Runs with r2SCAN in VASP 6.6.1 are used to find the biaxial strain in the (0001) plane at which MgScGaO4 (R3m) reaches a minimum direct gap of 3.986 eV. A deviation of up to 0.009 eV is accepted. Runs are possible only at -1.5, 0, +1.5 and +3 %.

The first run, at 0 %, gives 3.920 eV.
Too low so far. To find the direction, we try +3 %. The result is 3.803 eV.
By a linear estimate, the target lies at about -1.7 %. The next run is at -1.5 %, the nearest available setting. It yields 3.990 eV.
This is within the tolerance of the target, 3.986 eV. The search ends here, after three runs.

The table gives each run in the sequence in which it was done.

| strain (%) | minimum direct gap (eV) |
|---|---|
| 0 | 3.920 |
| 3 | 3.803 |
| -1.5 | 3.990 |